We want to know the pressure for which the minimum direct gap of LiAg3H4F8 (R-3m) comes to 1.70 eV within 0.01 eV. Calculations with PBEsol, carried out in VASP 6.6.1, will tell us. The calculations in this exercise can only be run at the following settings: 0, 1.5, 3 and 6 GPa.

As a starting point we take 0 GPa, and the result is 1.74 eV. Since the first run already sat at an end of the range and came out too high, the search can only move the other way. 3 GPa gives 1.67 eV. A straight line through the last two runs reaches the target at about 1.7 GPa. The nearest available setting is 1.5 GPa, and it gives 1.70 eV. That is close enough to the target of 1.70 eV, and the search stops after three runs.